This entry records a search for the strain along [0001] under uniaxial stress that brings the band gap of Al2O3 (R3m) to 5.706 eV, with a tolerance of 0.004 eV. Each run uses HSE06@PBE in GPAW 26.7.0. Before these calculations, the structures had been relaxed using PBE. Calculations are available only at 0, +0.8, +1.6 and +2.4 %.

The initial calculation, at +0.8 %, returns 5.735 eV. The result exceeds the target, and a second point is needed to see which way to go. At 0 % the value is 5.758 eV. The last two runs, joined by a straight line, reach the target at approximately +1.81 %. The next run is therefore at +1.6 %, which gives 5.706 eV. That is close enough to the target of 5.706 eV, and the search stops after three runs.